**Search for the pressure that gives Cd (hcp) the wanted Fermi velocity**

At which pressure does the Fermi velocity of Cd (hcp) reach 13.77 ×10⁵ m/s, within 0.07 ×10⁵ m/s? This was determined with PBEsol calculations in VASP 6.6.1. At 0, 2, 4 and 6 GPa, and at no other setting, runs could be performed.

Starting at 0 GPa, the calculation yields 13.40 ×10⁵ m/s.

The first run was made at one end of the available range, and its result was too low. Only settings on one side of it therefore remain, and the next run uses 2 GPa, which gives 13.64 ×10⁵ m/s.

A straight line through the last two runs reaches the target at about 3.1 GPa. The nearest available setting is 4 GPa, which gives 13.98 ×10⁵ m/s.

Although 13.77 ×10⁵ m/s falls between the results for the neighbouring settings 2 GPa and 4 GPa, neither comes within the tolerance. Of the two, 2 GPa is closer, giving 13.64 ×10⁵ m/s. Interpolating linearly between them places the target at about 2.8 GPa.